I looked for the pressure at which Ba2CuSe3 (P-6) has a lattice parameter c of 4.441 Å, allowing 0.020 Å either way, and used PET-MAD-S 1.6 in UPET for every run. The settings are limited to 0, 1.5, 3 and 4.5 GPa, so any run has to use one of them.

At 3 GPa, the first run gave 4.407 Å.

The current value is too low. Pressure usually shortens the lattice parameters, so I chose 1.5 GPa as the next setting. It gave 4.501 Å.

No setting met the tolerance. The target of 4.441 Å lies between the results for 1.5 GPa and 3 GPa, which are neighbouring settings, but neither result is close enough. The closer of the two is 3 GPa, at 4.407 Å. A straight line between the two results reaches the target at about 2.5 GPa.